**Finding the biaxial strain in the (0001) plane that gives HgPbTeSe (P6_3mc) a chosen band gap**

We want the biaxial strain in the (0001) plane that brings the band gap of HgPbTeSe (P6_3mc) to 0.49 eV. A deviation of up to 0.01 eV is accepted. The runs use LDA, in VASP 6.6.1. The calculations used structures already relaxed with a different method, PBE+D3(BJ). Only a fixed set of settings is allowed: 0, +0.8, +1.6 and +2.4 %.

To begin, we take +2.4 %. This yields 0.37 eV. The first setting was the outermost one available. Its value was too low. So the remaining choices all lie on one side. We try +1.6 % next and obtain 0.42 eV.

A linear estimate from the last two points puts the target near +0.48 %. We run at +0.8 %, the closest setting on offer, and get 0.46 eV. From the last two runs, a linear estimate gives roughly +0.20 %. The closest setting we can use is 0 %. There the value is 0.49 eV. Done. At 0 % we get 0.49 eV, which meets the target of 0.49 eV.

The following table gathers the runs just described. The order is that in which they were made.

| strain (%) | band gap (eV) |
|---|---|
| 2.4 | 0.37 |
| 1.6 | 0.42 |
| 0.8 | 0.46 |
| 0 | 0.49 |